Among 11 crystals that contain aluminium, we look for a band gap of 2.045 eV with a tolerance of 0.100 eV. The band gap of each candidate is calculated with rVV10 in Quantum ESPRESSO 7.5, one at a time. Before these calculations, the structures had been relaxed with PBE, which is a different method. For every candidate, the mean atomic mass is already known. It is listed in the table below.

```
candidate     structure  mean atomic mass (u)
BaSrAl8            C2/m                 44.08
ZnAl2P2I2            C2                 62.16
Al3InN4           Pm-3m                 31.47
AlIn4As3P2          R3m                 77.30
Al5GaN6              Cm                 24.06
Ti3AlB            Pm-3m                 36.28
Sc2AlN3            Immm                 26.49
AlGaIn2Te2S2         C2                 80.71
AlCu               R-3m                 45.26
AlAg               R-3m                 67.43
Al5BN6               P1                 19.15
```

Earlier results for crystals that contain aluminium show that those with a higher mean atomic mass mostly have a smaller band gap. This rule guides the choice of the next candidate.

The first calculation is for BaSrAl8 and gives 0.000 eV. The result is below the target. The next choice is a crystal with a lower mean atomic mass: Al5BN6, at 19.15 u. It gives 3.601 eV. Linear estimate from the last two results: mean atomic mass about 29.92 u. The nearest remaining candidate, Al3InN4 at 31.47 u, gives 2.017 eV. The target is met by Al3InN4, with 2.017 eV.